SiC (P6_3mc): setting the maximum zone-centre phonon frequency without LO shift by biaxial strain in the (0001) plane

Target: a maximum zone-centre phonon frequency without LO shift of 898 cm⁻¹ for SiC (P6_3mc), within 1 cm⁻¹. The setting varied is biaxial strain in the (0001) plane, and each run uses LDA in VASP 6.6.1. The available settings are limited to 0, +0.75, +1.5 and +2.25 %.

Starting at +1.5 % gives 904 cm⁻¹. As the value is too high and the direction is not yet known, the next run is at 0 %. It yields 918 cm⁻¹. The straight line through the two most recent runs meets the target at about +2.14 %. At +2.25 %, the nearest setting, the result is 898 cm⁻¹. The result is close enough to the target, and no further runs are needed.